A target elastic constant C12 among crystals that contain oxygen

This search goes through 15 crystals that contain oxygen to find an elastic constant C12 of 171.1 GPa, within 4.0 GPa. One candidate is calculated at a time, using SevenNet-0+D3(BJ) in SevenNet 0.13.0. Known values of the volume per atom, from earlier calculations, are listed for each candidate below.

```json
[
  {"candidate": "NaScTi2O6", "structure": "Fm-3m", "volume per atom (Å³)": 11.122},
  {"candidate": "LaYAlGaO6", "structure": "R3", "volume per atom (Å³)": 11.100},
  {"candidate": "SrTaNO2", "structure": "P4mm", "volume per atom (Å³)": 13.363},
  {"candidate": "Sc2CdO4", "structure": "spinel", "volume per atom (Å³)": 13.144},
  {"candidate": "Ba3ZrSn2O9", "structure": "P-3m1", "volume per atom (Å³)": 14.651},
  {"candidate": "Mg2TiSiO6", "structure": "R3", "volume per atom (Å³)": 9.542},
  {"candidate": "Mg2HfSiO6", "structure": "R3", "volume per atom (Å³)": 10.055},
  {"candidate": "ScAlGa2O6", "structure": "R3", "volume per atom (Å³)": 9.973},
  {"candidate": "Mg2ZrSiO6", "structure": "R3", "volume per atom (Å³)": 10.062},
  {"candidate": "Ca3Ga2Cl2O5", "structure": "I4/mmm", "volume per atom (Å³)": 14.018},
  {"candidate": "MgZnCd2O4", "structure": "P3m1", "volume per atom (Å³)": 14.237},
  {"candidate": "Cd2SiGeO6", "structure": "R3", "volume per atom (Å³)": 11.037},
  {"candidate": "BeO", "structure": "zinc blende", "volume per atom (Å³)": 6.833},
  {"candidate": "Sr2TaInO6", "structure": "P4/mmm", "volume per atom (Å³)": 13.880},
  {"candidate": "BaSr2MgGe2O8", "structure": "P-3m1", "volume per atom (Å³)": 14.060}
]
```

For crystals that contain oxygen, earlier results show that the elastic constant C12 is mostly lower where the volume per atom is larger. This helps in choosing which candidate to try.

1. The search starts with MgZnCd2O4, which gives 86.5 GPa.
2. The value lies below the target, so the next candidate needs a smaller volume per atom. Mg2TiSiO6, with 9.542 Å³, gives 145.8 GPa.
3. By a linear estimate from the last two results, the target lies near a volume per atom of 7.539 Å³. The closest candidate left is BeO (6.833 Å³). It gives 172.2 GPa.

The result meets the target value 171.1 GPa. This crystal is the one sought, found after three runs.